# A worked search: elastic constant C33 across crystals of space group P-6m2 that contain lead

Among 10 crystals of space group P-6m2 that contain lead, we look for an elastic constant C33 of 166.64 GPa. Anything within 5.00 GPa will do. The elastic constant C33 comes from SevenNet-0 calculations in SevenNet 0.13.0, done for one candidate after another. Before we start, here is the formation energy of each candidate, taken from earlier calculations.

| candidate | formation energy (eV/atom) |
|---|---|
| Sc4CdPb | -0.314 |
| Co4GePb | 0.249 |
| Sc4AgPb | -0.306 |
| MgPbSeS | -0.842 |
| Rh6GePb | -0.071 |
| Sc4HgPb | -0.376 |
| Zr4AlPb | -0.255 |
| Sc4ZnPb | -0.313 |
| CaNi4Si2Pb | -0.374 |
| LiSc4Pb | -0.125 |

Among crystals of space group P-6m2 that contain lead, a higher formation energy mostly goes with a higher elastic constant C33. This guides our choice.

1. Our first calculation is for Sc4CdPb. It gives 93.00 GPa.
2. With the result below the target, the search moved to Rh6GePb, whose formation energy is higher at -0.071 eV/atom, and obtained 253.59 GPa.
3. A linear estimate from the last two results points to a formation energy near -0.203 eV/atom. The closest remaining candidate is Zr4AlPb, with -0.255 eV/atom. Its result is 169.44 GPa.

So this is the crystal that matches the target of 166.64 GPa. The search ends.